Finding a wanted elastic constant C12 among crystals of space group Pm-3 that contain platinum

The aim is to find which of 10 crystals of space group Pm-3 that contain platinum has an elastic constant C12 of 111 GPa, within 2 GPa. The elastic constant C12 is calculated with PET-OMAD-S in UPET, one candidate at a time.

Values of the formation energy for the candidates are known from earlier calculations and are collected below.

\begin{tabular}{lr}
\hline
candidate & formation energy (eV/atom) \\
\hline
AlPtW6 & -0.067 \\
CuPtMo6 & -0.011 \\
TiPtMo6 & -0.102 \\
PtRhMo6 & -0.058 \\
Ta6GaPt & -0.297 \\
AgPtMo6 & 0.120 \\
PtMo6Si & -0.282 \\
PtIrMo6 & -0.104 \\
Ta6AlPt & -0.309 \\
Nb6AlPt & -0.328 \\
\hline
\end{tabular}

Earlier results for crystals of space group Pm-3 that contain platinum indicate that the formation energy and the elastic constant C12 mostly rise together. Candidates with a higher formation energy are therefore expected to have a higher elastic constant C12. For the first candidate, PtIrMo6, the calculated elastic constant C12 is 173 GPa. The value exceeds the target. The next choice is Ta6AlPt, which has a lower formation energy of -0.309 eV/atom, and the calculation gives 107 GPa. From the last two results, a linear estimate puts the target at a formation energy of about -0.297 eV/atom. The best match among the remaining candidates is Ta6GaPt, with -0.297 eV/atom. It gives 111 GPa. This crystal meets the target of 111 GPa within the tolerance, and the search ends after three runs.